### Selecting from crystals of four elements by band gap

Target: a band gap of 1.507 eV within 0.090 eV, among 14 crystals of four elements. Each candidate is calculated in turn with PBE in CP2K. Structures were relaxed beforehand with PBEsol. Already known mean atomic mass per candidate:

```
candidate            mean atomic mass (u)
ScAlTeC (R3m)                       52.89
SrTi2B2O7 (R32)                     26.41
Ti2TaNbCo8 (R3m)                    70.09
Al6Sb3As2P (P3m1)                   59.00
VMo2Si2N5 (R3m)                     36.90
PtIrSiGe (P4mm)                    122.00
CsRbSn2Cl6 (P4/mmm)                 66.85
BaHfAl2O6 (P2_1/m)                  46.58
Ba2ScNbO6 (Amm2)                    50.85
GaBSO2 (Ima2)                       28.92
YScGaN3 (I4mm)                      40.93
Zr2Hf2CN3 (R3m)                     74.18
Sc2AlGa3N6 (P31m)                   34.18
La2AlBiO6 (P4/mmm)                  60.98
```

In earlier results for crystals of four elements, mean atomic masses and band gaps mostly move in opposite directions: a higher mean atomic mass usually means a smaller band gap. This guides the choice. Zr2Hf2CN3 first. Its band gap comes out as 0.000 eV. Below the target, so a lower mean atomic mass is tried next. Sc2AlGa3N6, at 34.18 u, gives 2.513 eV. By a straight line through the last two results, the target lies near a mean atomic mass of 50.19 u. Ba2ScNbO6, at 50.85 u, comes nearest and gives 1.427 eV. Close enough to 1.507 eV, so this is the crystal sought.